Which share of Pt replaced by Sn brings the volume per atom of PtSe2 (CdI2 type) to 21.7 Å³, within 0.3 Å³? Calculations with PBE+D3(BJ), done in the unnamed plane-wave code, settle this. The choice of setting is limited to 0, 33.3, 66.7 and 100 %.

First run at 0 %. Result: 19.8 Å³. The value from the first run is too low. That run used an extreme setting, so only one direction is left. We take 66.7 % next. The result is 23.7 Å³. From the last two runs, a straight line puts the target at about 32 %. At 33.3 %, the closest setting, the run gives 21.6 Å³. This is close enough. The search stops.